## Biaxial strain in the (100) plane as a handle on the Fermi velocity of TaNbCN (P4/mmm)

Here's a search for the biaxial strain in the (100) plane at which TaNbCN (P4/mmm) has a Fermi velocity of 7.53 ×10⁵ m/s (tolerance 0.02 ×10⁵ m/s). All runs are BLYP, done in VASP. The calculations can only be done at -2.4, -1.2, 0, +1.2 and +2.4 %. Any answer has to come from that set.

First run: 0 %, giving 7.66 ×10⁵ m/s. Too high. With only one point it isn't clear which way to move, so I tried +2.4 % next and got 7.54 ×10⁵ m/s. This one is inside the tolerance, which ends the search.